## Finding a suitable formation energy among crystals of space group R32

We have 12 crystals of space group R32 and want one whose formation energy is −2.6860 eV/atom, give or take 0.1000 eV/atom. The formation energy is calculated with VASP 6.6.1 at the PBEsol level, one crystal at a time.

Before we begin, it helps to look at the volume per atom of each candidate, known from earlier calculations.

| candidate | volume per atom (Å³) |
|---|---|
| ScBiO3 | 13.874 |
| Ag3SBr | 21.851 |
| InAg5 | 17.314 |
| MgNbAl2O6 | 9.363 |
| CaZrGa2O6 | 10.699 |
| MgSiO3 | 8.720 |
| CaTiCo2O6 | 9.331 |
| LuAlO3 | 10.808 |
| NdLu2YO6 | 13.710 |
| Ga3InO6 | 10.502 |
| Y2Mg | 28.211 |
| Nb3P2C | 14.229 |

Earlier results for crystals of space group R32 show that those with a larger volume per atom mostly have a higher formation energy. We use this to guide our choice.

We begin with Ga3InO6, which gives a formation energy of −1.8363 eV/atom.

That is too high, so we pick a crystal with a smaller volume per atom: MgSiO3, whose volume per atom is 8.720 Å³. It gives −2.7673 eV/atom.

The result is near enough to −2.6860 eV/atom, and this crystal is the one we wanted.